The pressure is sought at which the Drude plasma energy of Sn (I4_1/amd) comes to 9.32 eV, to within 0.02 eV. Runs use PBEsol with VASP 6.6.1. The entries for this crystal cover 0, 1, 2 and 3 GPa and no other settings.

A first calculation at 0 GPa yields 9.17 eV.

Because the first run, at the end of the range, gave too low a value, all remaining candidates lie on one side. The next is 1 GPa, with a result of 9.26 eV.

By linear estimate from the last two runs, the target lies near 1.7 GPa. The run at 2 GPa, the closest setting available, gives 9.35 eV.

No available setting meets the target. The neighbouring settings 1 GPa and 2 GPa bracket 9.32 eV, yet both results fall outside the tolerance. Setting 2 GPa comes closest with 9.35 eV, and linear interpolation places the target near 1.7 GPa.